Screening the electron affinity of films that contain sulfur

The search covers 14 films that contain sulfur, looking for an electron affinity of 4.8 eV with a tolerance of 0.1 eV. Each candidate is calculated separately with r2SCAN in VASP 6.6.1. For each candidate, the band gap is known from earlier calculations and appears in the following table.

| candidate | crystal structure | film | band gap (eV) |
|---|---|---|---|
| Cd5SeS4(100) | Imm2 | 6.2 Å | 2.09 |
| Li2S(110) | antifluorite | 10.1 Å | 3.99 |
| CaSO4(100) | Cmcm | 7.0 Å | 6.48 |
| InTlS2(100) | I4/mcm | 11.6 Å | 1.42 |
| Ga2GeS(110) | I-42d | 7.9 Å | 1.23 |
| Ag3PS4(100) | Pmn2_1 | 15.1 Å | 2.01 |
| LaCuSO(100) | P4/nmm | 5.9 Å | 1.09 |
| Zn2CdHg3Se3S3(10-10) | P31m | 18.5 Å | 1.03 |
| Ca3SeS2(11-20) | P-6m2 | 4.0 Å | 3.27 |
| CsCSN(100) | Pnma | 4.1 Å | 4.95 |
| Cd3Se2S(010) | Cmc2_1 | 7.4 Å | 1.83 |
| Lu4S5O(100) | C2 | 9.8 Å | 2.91 |
| Mg3Se2S(10-10) | P-3m1 | 9.8 Å | 1.08 |
| SrSnS2(010) | P2_1/c | 17.5 Å | 1.87 |

Among films that contain sulfur, a larger band gap mostly goes with a smaller electron affinity, according to earlier results. The search uses this trend to pick the next candidate.

First, Ga2GeS(110) is calculated, giving an electron affinity of 3.9 eV.

This is too low, so a crystal with a smaller band gap is next: Zn2CdHg3Se3S3(10-10), with 1.03 eV. It gives 4.8 eV.

This crystal meets the target of 4.8 eV, so the search ends after two runs.